# Screening of crystals of space group C2/m for a target band gap

This section searches 11 crystals of space group C2/m for a band gap of 0.5 eV, within 0.1 eV. Calculations are done individually with VASP, using revTPSS. Values of formation energy for each candidate, from earlier calculations, are listed below.

<table>
<tr><th>candidate</th><th>formation energy (eV/atom)</th></tr>
<tr><td>GeSn</td><td>0.0124</td></tr>
<tr><td>Ti2SiGe</td><td>−0.6198</td></tr>
<tr><td>ZrSi3O8</td><td>−2.7680</td></tr>
<tr><td>TiSi3O8</td><td>−2.7494</td></tr>
<tr><td>SrCaMg4Sb4</td><td>−0.7716</td></tr>
<tr><td>InSn</td><td>−0.0622</td></tr>
<tr><td>BaBiO3</td><td>−1.9136</td></tr>
<tr><td>Si3SnO8</td><td>−2.4217</td></tr>
<tr><td>Si3CO8</td><td>−1.8189</td></tr>
<tr><td>Pb4TeSeS2</td><td>−0.5104</td></tr>
<tr><td>Si3GeO8</td><td>−2.4657</td></tr>
</table>

In earlier results for crystals of space group C2/m, formation energy and band gap mostly change in opposite directions. Candidates are chosen accordingly.

Si3GeO8 is calculated first and gives 3.8 eV. Since the value is above the target, InSn is chosen next for its higher formation energy of −0.0622 eV/atom. It yields 0.0 eV. A straight line through the last two results puts the target at a formation energy of about −0.3785 eV/atom. Of the remaining candidates, Pb4TeSeS2 comes nearest (−0.5104 eV/atom), and it gives 0.5 eV. This meets the target of 0.5 eV, so the search ends with this crystal after three runs.